Among 15 crystals that contain carbon, we look for one with a Debye temperature of 365.2 K, within 20.0 K. Each candidate is calculated in turn with MACE-MPA-0 in MACE.

The table below gives the known mean atomic mass of every candidate.

```
candidate   structure  mean atomic mass (u)
V3AlC2       P6_3/mmc                 33.97
HfTiC             R3m                 79.46
GeSnPbC          P3m1                102.64
Mo6C5            C2/m                 57.80
Hf4TiCN4          R3m                 82.99
Hf2Ta3NbC6         Pm                 88.73
NbVCN            P3m1                 42.47
Zr4SeC2S        P-3m1                 62.49
Ta2Nb4C3           Cm                 85.51
NbAlWC         P6_3mc                 78.93
TaNbC2           Pmm2                 74.47
V5CN4            R-3m                 32.27
ZrSiC2           P3m1                 35.83
RuMoSiC          P3m1                 59.28
TiNbCN          I-4m2                 41.70
```

The choice of candidate follows a pattern seen earlier for crystals that contain carbon. Where the mean atomic mass is higher, the Debye temperature is mostly lower.

1. First comes RuMoSiC, whose Debye temperature is 467.3 K.
2. To lower the result, we choose TaNbC2, whose mean atomic mass of 74.47 u is higher. The calculation gives 426.1 K.
3. A straight line through the last two results puts the target at a mean atomic mass of about 96.92 u. Of the remaining candidates, GeSnPbC comes nearest, with 102.64 u, and it gives 156.7 K.
4. Based on a straight line through the last two values, the target lies at a mean atomic mass of approximately 80.84 u. The closest candidate not yet calculated is HfTiC, at 79.46 u, and its result is 359.5 K.

That settles the search: this crystal is the one wanted.